The strain along a shortest lattice vector under uniaxial stress at which the mean nearest-neighbour distance of Sb4Te4SeS (single layer) reaches 2.869 Å within 0.005 Å is sought. It is determined by r2SCAN calculations with VASP 6.6.1. Calculations can be carried out only at -2, -1, 0, +1 and +2 %.

The first run, at 0 %, gives 2.845 Å. It is known that stretching a crystal usually moves its atoms apart. With the current value too low, +1 % was therefore chosen next, and 2.855 Å was obtained. Linear estimation from the last two runs gives about +2.4 %. The run is made at +2 %, the closest available, with the result 2.880 Å. The target of 2.869 Å is bracketed by the adjacent settings +1 % and +2 %, neither of which is close enough. The best available result is therefore 2.880 Å, from +2 %. A straight line between the two results reaches 2.869 Å at approximately +1.6 %.